The aim is to find the pressure at which SrZrRu6Si4 (P6/mmm) has a lattice parameter c of 7.185 Å to within 0.003 Å. Each run is a PBEsol calculation in Quantum ESPRESSO. Runs are restricted to 0, 2, 4 and 8 GPa, with no intermediate settings possible.

A first calculation at 0 GPa returns 7.236 Å. The value so far is too high. Since pressure usually shortens the lattice parameters, the next run uses 2 GPa, which gives 7.222 Å. A straight line through the last two runs reaches the target at about 7.3 GPa. The nearest available setting is 8 GPa, which gives 7.184 Å. With the result this close to 7.185 Å, within the tolerance, no further runs are needed. The search took three runs.